Question: which of 9 crystals that contain arsenic has a mean nearest-neighbour distance of 2.9177 Å, within 0.0200 Å? Mean nearest-neighbour distance was calculated one candidate at a time with PET-OMat-S in UPET 0.3.1. For guidance, the known mean atomic mass of every candidate is listed below.

```
candidate             mean atomic mass (u)
CaCd2As2 (P-3m1)                     82.95
Al4AsP3 (Pm)                         34.47
DyAs (rock salt)                    118.71
InBAsP (P222_1)                      57.88
LiFeAs (P4/nmm)                      45.90
Ag2As2Te3S3 (Cm)                     84.46
Al5Ga2InAs2N6 (Imm2)                 38.94
AlGaAsP (Pm)                         50.65
MgBe2As2 (P-3m1)                     38.43
```

Earlier results for crystals that contain arsenic show that those with a higher mean atomic mass mostly have a larger mean nearest-neighbour distance. That guides the choice here.

Starting with LiFeAs, the mean nearest-neighbour distance comes out as 2.4766 Å. That is below target. Next is Ag2As2Te3S3, with a higher mean atomic mass of 84.46 u. Result: 2.4745 Å. The result for Ag2As2Te3S3 moved away from the target, against the rule of thumb, so mean atomic mass is not the only factor. Since the value is too low, a higher mean atomic mass is needed. DyAs, with 118.71 u, gives 2.9116 Å. This crystal meets the target within the tolerance. Total: three runs.